# Tuning the lattice parameter a of Sn3SeS5 (single layer) by share of Sn replaced by Ge

We determine the share of Sn replaced by Ge at which the lattice parameter a of Sn3SeS5 (single layer) reaches 6.247 Å, within 0.030 Å, using MACE-MPA-0 calculations in MACE. Calculations are available only at 0, 33.3, 66.7 and 100 %.

We begin at 33.3 %, which gives 6.318 Å. This is above the target, and a single run does not show which way to move, so a second run is made at 100 %. It gives 5.995 Å.

The target falls between the values at 33.3 % and 100 %. A run at the intermediate setting 66.7 % gives 6.149 Å. Between 33.3 % and 66.7 %, two adjacent settings, the result passes through 6.247 Å without either run falling within the tolerance. The search thus ends without a match. The nearest result, 6.318 Å, belongs to 33.3 %, and interpolation places the target at about 47 %.